We looked for the pressure at which the mean nearest-neighbour distance of ReMoTe2S2 (Pm) comes to 2.4886 Å, allowing a tolerance of 0.0010 Å. Each run used PBE+D3(BJ) in VASP 6.6.1. Bear in mind that we can only look at 0, 2, 4 and 8 GPa, since those are the settings for which runs can be done here.

The first run, at 0 GPa, gives 2.4912 Å. The value so far is too high. Since pressure usually brings the atoms closer together, the next setting to try is 4 GPa, which gives 2.4785 Å.

The results at 0 GPa and 4 GPa fall on either side of the target. A run at 2 GPa, in between, gives 2.4845 Å. The search ends without a match. Settings 0 GPa and 2 GPa sit next to each other and bracket the target of 2.4886 Å, yet both miss it by more than the tolerance. Of the two, 0 GPa comes closest at 2.4912 Å, and linear interpolation puts the target at roughly 0.8 GPa.